Our task is to find the pressure at which H2SeC4N (P2_1/c) has a band gap of 3.57 eV, within 0.01 eV. Calculations with HSE06+D3, run in VASP 6.6.1, will answer it. The choice is restricted to 0, 0.5, 1 and 1.5 GPa, since these are the only settings at which a run can be made.

At 0 GPa, the starting point, the result is 3.72 eV. Starting at an end of the range gave a value that was too high. That leaves a single direction to search in, and the next choice is 0.5 GPa. It yields 3.67 eV. The last two points, joined by a straight line, reach the target at about 1.50 GPa. At 1.5 GPa, the nearest setting, the result is 3.57 eV. The run at 1.5 GPa, with 3.57 eV, meets the target, and we stop after three runs.